# Volume per atom of KLaZr2O6 (I-42m) as a function of biaxial strain in the (001) plane

This section determines the biaxial strain in the (001) plane for which the volume per atom of KLaZr2O6 (I-42m) is 13.68 Å³ within 0.04 Å³. All runs use r2SCAN in VASP. Runs are available at -2.4, -1.2, 0, +1.2 and +2.4 % and at no intermediate or further settings.

At 0 %, the first calculation gives 13.89 Å³. The result so far is too high. Since stretching a crystal usually gives it more volume, the next run used −2.4 %, which gave 13.47 Å³. The straight line through the two most recent results crosses the target at about −1.2 %. At −1.2 %, the nearest setting available, the result is 13.68 Å³. The result is within the tolerance, which ends the search. In total, three runs were needed.

The table below records each of the runs described above in the sequence in which they were carried out.

```
strain (%)  volume per atom (Å³)
0                          13.89
−2.4                       13.47
−1.2                       13.68
```